Below, the biaxial strain in the (001) plane is varied for Cs2PtCl6 (Fm-3m) until its electronic permittivity lies within 0.006 of 3.215. The calculations were done in VASP with PBEsol. Keep in mind that runs exist for -1.5, -0.75, 0, +0.75 and +1.5 % only.

We start at -0.75 %, which gives 3.274. The result is above the target. A single run does not tell us the direction, so a second one follows at -1.5 %, giving 3.306. A straight line through the last two runs reaches the target at about +0.63 %. The nearest setting available is +0.75 %, which gives 3.217. This is within the tolerance, so the search stops here.